The task is to tune the isotropic strain for CdSe (wurtzite) until its shortest interatomic distance is 2.662 Å, give or take 0.004 Å. Each run is an LDA calculation in the unnamed plane-wave code. Only 0, +0.6, +1.2, +1.8, +2.4 and +3 % can be used as settings.

First run: 0 %. Result: 2.600 Å.
So far the value is too low. Physics helps here: stretching the lattice lengthens the bonds. The next run therefore uses +1.8 % and gives 2.647 Å.
From the last two runs, a linear estimate gives about +2.37 %. The closest setting we can use is +2.4 %. This gives 2.662 Å.
That is close enough to 2.662 Å. We stop here.